We used VASP 6.6.1 with PBE to work out which biaxial strain in the (001) plane gave InAlN2 (Pmn2_1) an in-plane stress of 4.97 GPa, allowing 1.00 GPa either way. Only the settings -3, -1.5, +1.5 and +3 % are admissible for the calculations.

Our first try was at −3 %, which came out at −10.97 GPa.

Since more stretching needs more tensile stress, and our value was too low, we went to −1.5 % next. It came out at −5.22 GPa.

From the last two runs, a linear estimate gave about +1.2 %. We could not run exactly there, so we took +1.5 % and got 4.64 GPa.

This was close enough to 4.97 GPa, so no further runs were needed.